Goal: the share of Se replaced by S at which the mean nearest-neighbour distance of NbMoSe4 (single layer) reaches 2.4410 Å, within 0.0070 Å. Calculations use optB88-vdW in CP2K 2026.2. The available settings are 0, 25, 50, 75 and 100 %. No others can be run.

Run 1, at 0 %: 2.5799 Å.

An extreme setting was used for the first run. The value it gave was too high. The search can only move one way from there. 50 % came next. It gave 2.4827 Å.

A straight line through the last two runs reaches the target at about 71 %. The nearest available setting is 75 %. It gives 2.4604 Å.

The last two points on a straight line give about 97 % for the target. The run goes to 100 %, the nearest option, and gives 2.4413 Å.

The value is within the tolerance. The target was 2.4410 Å. Runs made: four runs.